For Cs4TaBiCl12 (R-3m), the biaxial strain in the (0001) plane is varied until the effective hole mass equals 3.285 mₑ within 0.020 mₑ. Each run is a PW91 calculation in GPAW. Before these calculations, all structures had been relaxed with PBE. The set of permitted settings is -1, -0.5, 0, +0.5 and +1 %. Runs outside this set are not possible.

The first run, at 0 %, gives 3.372 mₑ. With the value too high and no direction yet known, the next setting is +1 %. Result: 3.572 mₑ. From a straight line through the two latest results, the target falls at roughly -0.43 %. The closest available setting is -0.5 %. It yields 3.275 mₑ. This is within tolerance of the target, and the search ends.

Runs described above, in the order in which they were made:

| strain (%) | hole mass (mₑ) |
|---|---|
| 0 | 3.372 |
| 1 | 3.572 |
| -0.5 | 3.275 |